Search over pressure for a set lattice parameter c of Ga2BP3 (Imm2)

Search for the pressure that brings the lattice parameter c of Ga2BP3 (Imm2) to 5.0361 Å, within 0.0200 Å, using PBEsol calculations in VASP 6.6.1. The available settings are 0, 5, 10 and 20 GPa. No runs are possible between or beyond them.

First run at 0 GPa: 5.1967 Å. As the value is too high and pressure usually shortens the lattice parameters, the search moves to 10 GPa. This gives 5.0713 Å. The change was in the right direction but too small. Continued to 20 GPa, which gives 4.9791 Å. Neither 10 GPa nor 20 GPa is within tolerance, though the target (5.0361 Å) lies between their results and the two are neighbouring settings. The closer of the two is 10 GPa, with 5.0713 Å. By straight-line interpolation the target would be reached near 13.8 GPa.